Among 10 films with (001) faces, one with an ionisation energy of 6.495 eV, within 0.090 eV, is sought. Each candidate gets a separate PBEsol calculation in VASP. Before these calculations, all structures had been relaxed with PBE. The band gap of every candidate is known from earlier calculations:

| candidate | crystal structure | film | band gap (eV) |
|---|---|---|---|
| CeO2(001) | I4_1/amd | 5.9 Å | 1.3 |
| Si3Ge(001) | P2/m | 6.8 Å, H-capped | 1.0 |
| AgCl(001) | rock salt | 11.2 Å | 1.0 |
| ScAlO3(001) | C2/m | 11.5 Å | 3.3 |
| ScAl2InO6(001) | P2_1/c | 10.3 Å | 1.7 |
| YNbO4(001) | P2/c | 10.6 Å | 3.5 |
| MgGeO3(001) | C2/c | 10.3 Å | 2.0 |
| Ge(001) | P4_32_12 | 3.6 Å, H-capped | 2.7 |
| AlGaS3(001) | C2/m | 20.6 Å | 1.3 |
| Si(001) | Cmcm | 12.8 Å, H-capped | 0.5 |

Within films with (001) faces, earlier results indicate that the ionisation energy is mostly higher where the band gap is larger. This guides which candidate comes next.

The search starts with Ge(001), which gives 5.720 eV.

Since the result lies below the target, YNbO4(001) comes next, with a larger band gap of 3.5 eV. Its value is 7.236 eV.

A straight line through the last two results puts the target at a band gap of about 3.1 eV. Of the remaining candidates, ScAlO3(001) comes nearest, at 3.3 eV, and gives 6.515 eV.

The target is met by ScAlO3(001), at 6.515 eV, after three runs.